At which strain along [1-100] under uniaxial stress does the volume per atom of WSi2 (P6_222) reach 13.419 Å³, within 0.010 Å³? I answer this question with calculations using PBEsol in GPAW. The available data are limited to the settings -1.6, -0.8, 0, +0.8 and +1.6 %.

The run at 0 %, with which I began, gives 13.357 Å³. It is known that stretching a crystal usually gives it more volume. With the current value too low, this points me towards +0.8 %, where the result is 13.421 Å³. This meets the target of 13.419 Å³ within the tolerance, which concludes the search. An interpolation between the runs puts the setting for exactly 13.419 Å³ at roughly +0.775 %.